To find the strain along [1-100] under uniaxial stress at which W3Te4Se2 (P3m1) has a minimum direct gap of 0.483 eV (within 0.008 eV), I ran a series of rev-vdW-DF2 calculations with VASP. The choice is restricted to -1.6, -0.8, 0, +0.8 and +1.6 %, since those are the only settings at which runs can be made.

At 0 %, the first result is 0.468 eV.

That is lower than wanted. To find out in which direction to move, a second run was done at -0.8 %, with the result 0.506 eV.

No available setting hits the target. The neighbouring settings -0.8 % and 0 % bracket 0.483 eV, yet both miss it by more than the tolerance, with 0 % coming closest at 0.468 eV. Interpolating linearly between them puts the target at roughly -0.32 %.